For HfNbAlC (P-3m1), the strain along [0001] under uniaxial stress is varied until the volume per atom is 15.851 Å³ within 0.020 Å³. Each run is a PBE calculation in CP2K. We can run at -1.5, 0, +1.5 and +3 %, nothing in between.

At 0 % the result is 15.719 Å³. Next run: +1.5 %, chosen because the value is too low and stretching a crystal usually gives it more volume. It gives 15.848 Å³. The search ends with this run, as the result lies within the tolerance.